# Screening crystals that contain zirconium by mean nearest-neighbour distance

Among 14 crystals that contain zirconium, one with a mean nearest-neighbour distance of 2.6907 Å (tolerance 0.0300 Å) is sought. Each candidate is calculated separately, optB88-vdW in CP2K 2026.2. The table lists the mean atomic mass, known beforehand, for each candidate.

| candidate | structure | mean atomic mass (u) |
|---|---|---|
| ZrTiS4 | P-3m1 | 45 |
| ZrRu3C | Pm-3m | 81 |
| ZrTi3O8 | C222 | 30 |
| ZrTa2N3 | P-3m1 | 83 |
| ZrHfSi2O8 | I-4m2 | 38 |
| ZrHfCN | P3m1 | 74 |
| ZrHfTi2S8 | P3m1 | 52 |
| CaZrO3 | cubic perovskite | 36 |
| Zr4Ge3Sn | P3m1 | 88 |
| ZrHfTi6N8 | P2/m | 42 |
| ZrHf2TiSe8 | P-3m1 | 94 |
| ZrPtS4 | C2/m | 69 |
| ZrTiSi2Ge2 | F222 | 57 |
| ZrNb2RuSi4 | Pm | 61 |

Earlier results for crystals that contain zirconium show that those with a higher mean atomic mass mostly have a larger mean nearest-neighbour distance. This guides the choice of the next candidate.

First candidate: ZrHfCN, mean nearest-neighbour distance 2.2954 Å.

Too low. ZrHf2TiSe8, whose mean atomic mass is 94 u, is higher in mean atomic mass and gives 2.6693 Å.

The result is close enough to 2.6907 Å, and the search ends with this crystal.